# Finding the share of O replaced by N that gives Si3SnO8 (Cmmm) a wanted maximum gap near the Fermi level

The task: find the share of O replaced by N at which Si3SnO8 (Cmmm) has a maximum gap near the Fermi level of 3.02 eV, to within 0.02 eV. Each run is an LDA calculation in GPAW. Keep in mind that runs can be done at 0, 3.12, 6.25 and 12.5 % and nowhere in between.

A first run at 6.25 % gives 3.05 eV. We are too high, and a single run says nothing about the direction. So we also run at 3.12 %, which gives 3.14 eV.

That step went the wrong way, so we try 12.5 %, on the other side. It gives 3.01 eV. That is close enough to 3.02 eV, so we stop. An interpolation between the runs puts exactly 3.02 eV at about 10.94 %.